### Setting the density of RbI (rock salt) by varying the pressure

At which pressure does the density of RbI (rock salt) reach 3.797 g/cm³, within 0.020 g/cm³? Runs with SevenNet-l3i5 in SevenNet 0.13.0 answer this. Only the settings 0, 0.5, 1 and 1.5 GPa are available for calculation, and no values in between can be run.

At 0 GPa, the first calculation gives 3.350 g/cm³. It is known that pressure raises the density. Because the current value is too low, the next run used 1 GPa and obtained 3.659 g/cm³. Drawing a straight line through the last two results puts the target near 1.45 GPa. The run at 1.5 GPa, the nearest setting, gives 3.789 g/cm³. This meets the target. The answer is 1.5 GPa, with 3.789 g/cm³, found in three runs.